For 11 films that contain cobalt, the net spin moment per atom is calculated successively with r2SCAN in the unnamed plane-wave code until one is found with a value of 0.697 μB, within 0.050 μB. The crystal structures used in these calculations had previously been relaxed with PBEsol.

For each candidate the density of states near the Fermi level is known from prior calculations, as set out below.

| candidate | crystal structure | film | DOS within 0.2 eV of the Fermi level (states/eV per atom) |
|---|---|---|---|
| MnCoNiPd(110) | Pmm2 | 8.5 Å | 0.6 |
| CoCu2(110) | I4/mmm | 3.5 Å | 0.6 |
| CoCuAg(11-20) | P3m1 | 4.0 Å | 0.5 |
| CrCoSi2(001) | P2_1 | 4.5 Å | 0.5 |
| AlFe2Co(110) | – | 8 Å, Co at the surface | 0.8 |
| ThCo2Si2(100) | I4/mmm | 4.0 Å | 0.4 |
| CoCu(11-20) | WC type | 6.1 Å | 0.5 |
| CoCu2Ru(11-20) | P3m1 | 7.7 Å | 0.7 |
| CoW(11-20) | WC type | 6.7 Å | 0.8 |
| Co2Ni2Pt(11-20) | R3m | 3.9 Å | 0.8 |
| CoCu2Ag(11-20) | P3m1 | 5.2 Å | 0.4 |

In films that contain cobalt, a higher density of states near the Fermi level has usually been associated with a larger net spin moment per atom. This observation, limited to films that contain cobalt, guides the order in which candidates are examined. The initial candidate, CoW(11-20), gives a value of 0.797 μB. This result is too high, so a crystal with a lower density of states near the Fermi level is taken next: CoCu2Ru(11-20), whose density of states near the Fermi level is 0.7 states/eV per atom. It gives 0.667 μB. With this value the search is complete, as this crystal meets the requirement.